Using SevenNet-l3i5 in SevenNet, we compute the elastic constant C12 of 11 crystals that contain barium one by one until a candidate reaches 12.96 GPa within 3.00 GPa. For each candidate, the formation energy is known from earlier calculations, as the following table shows.

```
candidate             formation energy (eV/atom)
Ba2ZrHfO6 (P4/mmm)                       -3.3062
BaCaAs (I4/mmm)                          -0.7871
Ba2Sc2As2C (P-6m2)                       -0.4868
Ba2Si (antifluorite)                     -0.2984
Ba2CuTe3 (P-6)                           -0.9349
Ba2TaAlO6 (P4/mmm)                       -2.9370
BaHF (half-Heusler)                      -2.1979
BaHgS2 (R-3m)                            -1.1268
BaSc4Si3 (P4/mmm)                        -0.4929
Ba2HfPbO6 (I4/m)                         -2.5450
Ba2ScBiO6 (P4/mmm)                       -2.3690
```

The choice of candidates follows a trend seen in earlier results for crystals that contain barium. In these, a higher formation energy usually comes with a lower elastic constant C12.

We start with Ba2TaAlO6 and obtain an elastic constant C12 of 99.81 GPa.

To bring the value down, we move to Ba2Si, which has a higher formation energy (-0.2984 eV/atom). Its result is 12.91 GPa.

This crystal is therefore the one we look for, and the search ends.